## Solution: choosing among crystals that contain tellurium by effective hole mass

Using r2SCAN+D3(BJ) in VASP, we calculate the effective hole mass of 9 crystals that contain tellurium one by one until we find an effective hole mass of 0.401 mₑ within 0.040 mₑ.

Earlier calculations give the minimum direct gap of each candidate, as listed in the table below.

```
candidate,structure,minimum direct gap (eV)
GaIn3TeSe3,Pm,0.7
MoTeSe,P-3m1,1.3
In2TeSe,P-6m2,0.4
BiSb3Te6,Pm,0.5
BiSbTe2Se,R3m,0.3
Bi3SbTe6,Pm,0.6
Mo2TeSe2S,Pm,1.1
Ga2TeSe,Cm,1.4
HgPbTe2,R3m,0.9
```

In earlier work on crystals that contain tellurium, crystals with a larger minimum direct gap mostly had a larger effective hole mass. We rely on this trend, within crystals that contain tellurium, to pick the next candidate.

Our first candidate, BiSbTe2Se, gives 0.142 mₑ. As the value falls short of the target, the next candidate is chosen with a larger minimum direct gap. This is Bi3SbTe6 (0.6 eV), which yields 0.155 mₑ. The result is below target, so HgPbTe2, with a larger minimum direct gap of 0.9 eV, is next. It gives 0.422 mₑ. This is the crystal that meets the target of 0.401 mₑ, so the search is complete.